Task: find the share of Ge replaced by Si at which the maximum atomic spin moment of HfMn3Fe3Ge6 (P2) reaches 1.795 μB, within 0.020 μB. Calculations use PBEsol in the unnamed code. The calculations cover 0, 16.7, 66.7, 83.3 and 100 %. No other settings are available.

Start at 83.3 %. Result: 1.517 μB. Too low, and one point cannot show the trend. Second run at 100 %: 1.486 μB.

That step moved away from the target. A run on the other side, at 66.7 %, gives 1.557 μB. Moving the right way, but not yet there. Next run: 16.7 %. It gives 1.783 μB. The result is close enough to 1.795 μB. The search ends here, after four runs.